**Searching crystals of 5 elements for a target mean nearest-neighbour distance**

Among 13 crystals of 5 elements, one with a mean nearest-neighbour distance of 1.92 Å (tolerance 0.03 Å) is sought. Each candidate is calculated in turn with MACE-MPA-0 in MACE 0.3.16.

The mean atomic mass, already known, is listed for each candidate:

```
candidate             mean atomic mass (u)
Rb2KCr2AgO8 (P-3m1)                     39
LuAlGaInO6 (Cm)                         48
Ni2PtRuSi2Ge2 (P1)                      77
ZrHfTi2Pb4O12 (Imm2)                    69
CsRbAgBiCl6 (F-43m)                     75
YSc2GaSiO8 (Cm)                         31
AlGaInBiSb4 (I-4)                      113
KCaNbSnO6 (F-43m)                       39
SrCaScIrO6 (F-43m)                      46
AlGa2BP3N (Pm)                          36
Ca2Si2AsP2Br3 (Cm)                      51
KLiNbBiO6 (R3)                          44
Al3GaInAs2P3 (Pm)                       51
```

Guide: for crystals of 5 elements, earlier results show a larger mean nearest-neighbour distance mostly where the mean atomic mass is higher.

For SrCaScIrO6, tried first, the mean nearest-neighbour distance comes out at 2.15 Å.

Too high, hence YSc2GaSiO8, with mean atomic mass 31 u, which is lower. It gives 1.94 Å.

The result meets 1.92 Å within the tolerance, and this crystal is the one looked for.